At which biaxial strain in the (001) plane does the band gap of Ta2O5 (C2/c) come to 3.670 eV, within 0.004 eV? I answered this with calculations using r2SCAN+SOC in the unnamed plane-wave code. Only -1.5, -1, -0.5 and 0 % can be used as settings.

At 0 %, the first calculation yields 3.638 eV. The value from the first run, taken at an end of the range, was too low. The settings left to try all lie on the same side of it. Of these, -1 % is next, with a result of 3.697 eV.

A linear estimate from the last two points gives about -0.54 %, so I chose the nearest available setting, -0.5 %. This yields 3.668 eV. The value is within the tolerance, so the search was complete after three runs.